Calculations with PBE in Quantum ESPRESSO 7.5 are used to determine the strain along [110] under uniaxial stress at which SrHfO3 (cubic perovskite) has a volume per atom of 14.405 Å³, within 0.010 Å³. Because the runs were restricted to -1.6, -0.8, 0, +0.8 and +1.6 %, intermediate settings are not considered here.

The first run, at 0 %, gives 14.294 Å³. As the result is too low and stretching a crystal usually gives it more volume, the search moves to +1.6 %. That run gives 14.403 Å³. In total two runs were needed, as this result falls within the tolerance.